We used VASP 6.6.1 with PBEsol to work out which biaxial strain in the (001) plane gave Li4AgF5 (C2/m) an in-plane stress of -1.9 GPa, allowing 0.2 GPa either way. Only the settings -1.5, -0.75, +0.75 and +1.5 % are admissible for the calculations.

The first run, at +1.5 %, gave 1.5 GPa. At this point the value was too high. We knew that more stretching needs more tensile stress, so we moved to +0.75 %, which gave 0.8 GPa.

From the last two runs, a linear estimate gave about -2.14 %. We could not run exactly there, so we took -1.5 % and got -1.8 GPa. That fell inside the tolerance, and we were done after three runs.